The target for ZnSe (zinc blende) is a band gap of 1.34 eV, within 0.01 eV. The setting to find is the pressure, and AM05 calculations in Quantum ESPRESSO 7.5 are used for it. Keep in mind that runs are restricted to 0, 0.5, 1, 1.5 and 2 GPa.

At 1.5 GPa, the result is 1.40 eV.

That is too high. One run alone does not tell which way to go, so the next is at 1 GPa. It gives 1.38 eV.

A linear estimate from the last two points puts the target near 0.00 GPa. We run the closest available setting, 0 GPa, and get 1.32 eV.

The last two runs, joined by a straight line, point to about 0.33 GPa. So the next run is at 0.5 GPa, the nearest setting available, and it gives 1.35 eV.

That is within the tolerance, so the search stops here.

For reference, the full set of runs in the order they were done:

```
pressure (GPa),band gap (eV)
1.5,1.40
1,1.38
0,1.32
0.5,1.35
```